# Progress on matching a set transverse speed of sound among crystals of space group P4/mmm that contain carbon

Our aim was to identify, among 10 crystals of space group P4/mmm that contain carbon, a crystal with a transverse speed of sound of 5.13 km/s to within 0.06 km/s. Each candidate's transverse speed of sound was calculated in turn with MACE-MPA-0 in MACE.

The following table lists the candidates together with their mean atomic mass, known in advance.

```
candidate	mean atomic mass (u)
Al2Fe6C	44.56
CrMoC2	42.99
TiTa2VC4	63.59
NbVC2	41.97
ZrVCN	42.05
Mn6Hg2CN	75.68
HfSiCN	58.15
ZrHfCN	73.93
Sc2CN	28.98
ZrHfC2	73.43
```

The selection was guided by the trend seen earlier for crystals of space group P4/mmm that contain carbon, in which a higher mean atomic mass mostly comes with a lower transverse speed of sound. A first calculation, for TiTa2VC4, yielded a transverse speed of sound of 4.60 km/s. This is too low, so we turned next to a crystal with a lower mean atomic mass, namely Al2Fe6C, whose mean atomic mass is 44.56 u. It gave 3.71 km/s. Against our expectation, Al2Fe6C took us further from the target, which shows that the mean atomic mass is not the only factor involved. The search went on nonetheless. With the value below the target, we moved to Sc2CN, whose mean atomic mass of 28.98 u is lower, and found 5.11 km/s. With this result the sought crystal had been found, and no further candidates were examined.